This section looks for the strain along [0001] under uniaxial stress at which the density of ZrFe2PbO6 (R3) is 6.76 g/cm³, within 0.01 g/cm³. All runs use SevenNet-0 in SevenNet 0.13.0. The accessible settings are limited to -1, 0, +1 and +2 %, and no intermediate values can be run.

At 0 %, the first run gives 6.72 g/cm³.

Because stretching a crystal usually lowers its density, a value that is too low indicates which side to search next. The choice is -1 %, giving 6.76 g/cm³. That result lies within the tolerance, so the search stops here after two runs.